Using PBEsol in VASP, we calculate the product of resistivity and mean free path of 14 crystals that contain platinum one by one until a value of 7.501 ×10⁻¹⁶ Ω m², within 0.200 ×10⁻¹⁶ Ω m², is found.

The table below lists the Fermi velocity of each candidate, as known from earlier calculations.

\begin{tabular}{lr}
\hline
candidate & mean Fermi velocity (×10⁵ m/s) \\
\hline
Li2GaPt (F-43m) & 8.699 \\
Cu3Pt (I4/mmm) & 7.241 \\
Pt2Rh (CdI2 type) & 3.728 \\
Li2PtSb (F-43m) & 8.331 \\
Cu2Pt (CdI2 type) & 8.430 \\
PtRuW2 (Pmm2) & 4.294 \\
AgPt2Ru (P3m1) & 3.238 \\
InPt3 (Cu3Au type) & 3.894 \\
CoCuPt2 (R3m) & 4.096 \\
FeNi2Pt (R-3m) & 3.249 \\
FeCoPt (I4mm) & 2.939 \\
Ag2Pt (CdI2 type) & 9.032 \\
CoNi2Pt (Pmmm) & 2.575 \\
PtRu (P4/nmm) & 5.370 \\
\hline
\end{tabular}

We know from earlier results that, within crystals that contain platinum, a higher Fermi velocity usually comes with a larger product of resistivity and mean free path, and we let this guide the choice.

The search opens with Ag2Pt, which gives 9.379 ×10⁻¹⁶ Ω m².

Since the value is too high, we choose Cu3Pt, which has a lower Fermi velocity of 7.241 ×10⁵ m/s. The calculation yields 9.455 ×10⁻¹⁶ Ω m².

With Cu3Pt the value moves away from the target, which shows that the Fermi velocity is not the only factor. We carry on with the search. To bring the value down, the next candidate is PtRuW2, with a lower Fermi velocity, namely 4.294 ×10⁵ m/s. Its result is 8.364 ×10⁻¹⁶ Ω m².

The result lies above the target, and we therefore turn to a crystal with a lower Fermi velocity: AgPt2Ru, whose Fermi velocity is 3.238 ×10⁵ m/s. It gives 7.481 ×10⁻¹⁶ Ω m².

The result agrees with the target within the tolerance, so the search ends with this crystal.